For CaFe2O4 (Cmcm), the strain along [001] under uniaxial stress is sought that gives a density of 5.10 g/cm³ to within 0.01 g/cm³. Each setting is evaluated with PBEsol in GPAW 26.7.0. Because the runs were restricted to -2, -1, 0, +1 and +2 %, intermediate settings are not considered here.

The first run, at 0 %, gives 5.03 g/cm³. As the result is too low and stretching a crystal usually lowers its density, the search moves to -1 %. That run gives 5.07 g/cm³. From a straight line through the latest two points, the target is expected at about -1.7 %. The next run therefore uses -2 %, the closest available setting, and yields 5.10 g/cm³. The result is close enough to the target value of 5.10 g/cm³, so the search ends after three runs.